Task: find the strain along [11-20] under uniaxial stress at which TaB2 (P6/mmm) has a mean nearest-neighbour distance of 1.975 Å (tolerance 0.002 Å). Method: PET-MAD-S 1.6, in UPET. Only the settings -3.6, -2.4, -1.2 and 0 % are available for calculation.

The first run is at 0 % and gives 1.999 Å. The value is too high. Given that stretching a crystal usually moves its atoms apart, the appropriate next setting is -1.2 %. The run with -1.2 % gives 1.987 Å. The last two runs, joined by a straight line, put the target near -2.4 %. Run at -2.4 %, the closest available: 1.975 Å. This is close enough to the target, and the search ends here after three runs.